For GaP (zinc blende), the strain along [001] under uniaxial stress is varied until the birefringence comes within 0.003 of -0.015, with each setting calculated in VASP 6.6.1 at the PBEsol level. Calculations can be performed only at -1.6, -0.8, 0, +0.8 and +1.6 %.

Starting at 0 %, the first result is 0.000. Because a single run gives no indication of how the setting should be changed to lower the value, a second run is performed at +1.6 %. The result is 0.029. The last two runs are joined by a straight line, which meets the target at roughly -0.83 %. A run at -0.8 %, the nearest available setting, yields -0.015. The search therefore ends, the target of -0.015 having been reached within the tolerance after three runs.